# Adjusting the lattice parameter c of TlSe (I4/mcm) by share of Se replaced by S

At which share of Se replaced by S does TlSe (I4/mcm) have a lattice parameter c of 6.98 Å, within 0.01 Å? Calculations with r2SCAN in the unnamed code provide the answer. We cannot choose the setting freely, because runs are possible only at 0, 25, 50, 75 and 100 %.

At 0 %, the starting point, the result is 7.08 Å. Since the first run, made at the end of the range, gave a value that was too high, every setting that could lower it lies on the same side. We take 50 % next and find 6.99 Å. This agrees with the target within the tolerance, which concludes the search.